Calculations with PBEsol+D3 in SIESTA determine which share of Se replaced by S brings the lattice parameter c of CdSe (wurtzite) to 6.661 Å, within 0.010 Å. The available settings are restricted to 0, 16.7, 50, 83.3 and 100 %.

The first run, at 83.3 %, gives 6.692 Å.

Too high. A second run at 100 % is needed to see which way the value moves. It gives 6.640 Å.

Between 83.3 % and 100 % there is no further setting, and the target of 6.661 Å lies between their two results. Neither result is within the tolerance. The best available result is 6.640 Å for 100 %. A straight line through both results crosses 6.661 Å at about 93 %.